## A search among crystals of space group P6/mmm for a chosen elastic constant C13

Using PBEsol in VASP, I calculated the elastic constant C13 for one candidate at a time, to find which of 12 crystals of space group P6/mmm reaches 85.12 GPa within 5.00 GPa. The following table gives the volume per atom of the candidates, taken from earlier calculations.

| candidate | volume per atom (Å³) |
|---|---|
| Y3ZrB8 | 11.36 |
| NiPd | 14.38 |
| LuYCo6B4 | 10.40 |
| CdCu5 | 13.57 |
| YC2 | 9.66 |
| Hg2Pb | 25.33 |
| ThZn2 | 20.68 |
| In2Ni3Ag | 16.40 |
| TaCu2 | 13.36 |
| VGa2 | 14.13 |
| SrIn2 | 28.82 |
| SrCu5 | 15.39 |

Among crystals of space group P6/mmm, a larger volume per atom has mostly gone together with a lower elastic constant C13 in earlier results, and this guided the search. The search began with SrCu5, which gave 76.25 GPa. To bring the value up, the next crystal needed a smaller volume per atom. I took VGa2, with 14.13 Å³, and the result was 80.17 GPa. This is the crystal I was looking for, so the search ends here.